**Search for the strain along [0001] under uniaxial stress that gives W3MoS8 (P-6m2) the wanted band gap**

Calculations with B3LYP (VASP) were used to establish which strain along [0001] under uniaxial stress brings the band gap of W3MoS8 (P-6m2) to 1.921 eV, with a tolerance of 0.010 eV. Prior to computing the properties, each structure was relaxed with PBE+D3(BJ). Only the settings -1.2, 0, +1.2 and +2.4 % were accessible in the calculations.

The first run, at 0 %, gives 1.829 eV. This is below the target, and since a single run does not show which direction to take, a second run follows at +2.4 %, giving 1.962 eV. From a straight line through the two most recent results, the target should be met at roughly +1.7 %. At +1.2 %, the nearest available setting, the result is 1.895 eV. Between the adjacent settings +1.2 % and +2.4 % the results enclose 1.921 eV without either lying within the tolerance. A linear estimate between them gives about +1.7 %. The closest of the computed results is 1.895 eV, obtained for +1.2 %.

For reference, the runs discussed above are summarized below in chronological order.

| strain (%) | band gap (eV) |
|---|---|
| 0 | 1.829 |
| 2.4 | 1.962 |
| 1.2 | 1.895 |